How the biaxial strain in the (001) plane sets the maximum atomic spin moment of TiCr2Ge6 (C222)

In this example, the question is at which biaxial strain in the (001) plane the maximum atomic spin moment of TiCr2Ge6 (C222) reaches 1.15 μB, within 0.01 μB. To answer it, we run calculations with PBEsol in SIESTA 5.4.2. These calculations start from structures that had already been relaxed with PBE. Keep in mind that runs can only be done at the following settings: -4.5, -3, -1.5 and 0 %.

At 0 %, the first run comes out at 1.23 μB. With the first run at the end of the range and its value too high, the settings on one side are all that is left. The run with -1.5 % gives 1.15 μB. This result is close enough to the target of 1.15 μB, and the search stops here after two runs.